## Screening films that contain aluminium by minimum direct gap

11 films that contain aluminium are candidates. Target minimum direct gap: 1.530 eV, within 0.080 eV. Each is calculated in turn with LDA in VASP.

Each candidate already has a calculated mean nearest-neighbour distance, listed below.

```
candidate          crystal structure                     film  mean nearest-neighbour distance (Å)
Al3GaO6(0001)                      –   9 Å, Ga at the surface                               1.8067
Al2In3AsP4(11-20)                R3m                    8.1 Å                               2.4120
Al3Sb2As(010)                   Imm2                   19.0 Å                               2.5172
GaAl3As4(010)                     Cm                    8.0 Å                               2.4097
AlGa3O6(100)                       –  12 Å, Al at the surface                               1.8408
Al2InAs3(100)                  I-4m2                    6.1 Å                               2.4755
AlN(10-10)                  wurtzite                    8.0 Å                               1.8130
AlGa4P5(11-20)                   R3m                    7.6 Å                               2.3143
LuAl3O6(0001)                      –   9 Å, Lu at the surface                               1.8408
Al2AsP(11-20)                    R3m                    9.9 Å                               2.3560
GaAlSb2(11-20)                   R3m                    4.3 Å                               2.5921
```

In earlier results for films that contain aluminium, the minimum direct gap is mostly smaller when the mean nearest-neighbour distance is larger. This is used to pick candidates.

1. Run 1 is GaAl3As4(010), with minimum direct gap at 1.635 eV.
2. This is too high, so a crystal with a larger mean nearest-neighbour distance is taken next: Al2In3AsP4(11-20), whose mean nearest-neighbour distance is 2.4120 Å. It gives 1.514 eV.

This crystal lies within tolerance of the target, and the search is complete.